To find a band gap of 2.39 eV, within 0.10 eV, among 9 crystals of four elements, we evaluate the candidates one at a time with HSE06 in the unnamed code.

Previous calculations fix the formation energy of every candidate. The table below gathers these results.

```
candidate    structure  formation energy (eV/atom)
AlGaIn2Sb4         R3m                     -0.2290
HfTi2NbN4       P4/mmm                     -1.6008
HfNbMo2N4       P4/mmm                     -0.7046
Mg2GeSnS6           R3                     -0.7648
SrCaGe2O6         Pmma                     -2.2589
Ba2GaIn3O8          P3                     -1.8951
HfZn3AlGa2        C2/m                     -0.1991
Ba3SrCaO5           Cm                     -2.6249
Mg2CdHg2Te5     C222_1                     -0.6423
```

The choice follows a trend from earlier results for crystals of four elements: those with a higher formation energy mostly have a smaller band gap. First in line is HfNbMo2N4, with a calculated band gap of 0.00 eV. That is too low, so the next candidate has a lower formation energy: SrCaGe2O6, at -2.2589 eV/atom. It gives 2.42 eV. This meets the target of 2.39 eV, so this crystal is the one sought.